Search for the share of Ti replaced by Zr that gives TiSe2 (single layer) the wanted mean nearest-neighbour distance

For TiSe2 (single layer), the share of Ti replaced by Zr was sought at which the calculated mean nearest-neighbour distance equals 2.51 Å within 0.01 Å. All runs used GFN1-xTB in tblite. Runs are restricted to 0, 25, 50, 75 and 100 %.

At 75 %, the initial value is 2.60 Å. One value that is too high does not indicate how the setting should change, so 25 % is tried next and gives 2.51 Å. That is close enough to 2.51 Å, and the search concludes after two runs.